There are 8 crystals of space group P4/nmm to choose from, and the target is a linear thermal expansion coefficient at 300 K of 22.11 ×10⁻⁶/K, within 0.20 ×10⁻⁶/K. Each candidate gets its own PBEsol calculation in Quantum ESPRESSO 7.5.

Earlier calculations already give the shear modulus of each candidate, as the table shows.

```
candidate  shear modulus (GPa)
KMgSb                     15.6
SrClF                     26.8
NaLiSe                    20.5
SrHCl                     26.2
NaMgAs                    21.0
MoSiAs                    90.1
LiBeAs                    36.9
BaCuSF                    32.0
```

Previous results offer a hint for crystals of space group P4/nmm: where the shear modulus is higher, the linear thermal expansion coefficient at 300 K is mostly smaller. To begin, NaLiSe is calculated. Its linear thermal expansion coefficient at 300 K is 28.93 ×10⁻⁶/K. Since the value is above the target, LiBeAs follows, its shear modulus of 36.9 GPa being higher. It returns 19.24 ×10⁻⁶/K. A linear estimate aims at a shear modulus of about 32.0 GPa, and BaCuSF, at 32.0 GPa, is the nearest candidate remaining. It gives 21.24 ×10⁻⁶/K. A straight line through the last two results puts the target at a shear modulus of about 29.9 GPa. Of the candidates left, SrClF comes nearest (26.8 GPa), and it gives 22.14 ×10⁻⁶/K. That matches the target of 22.11 ×10⁻⁶/K, so this crystal is the one sought.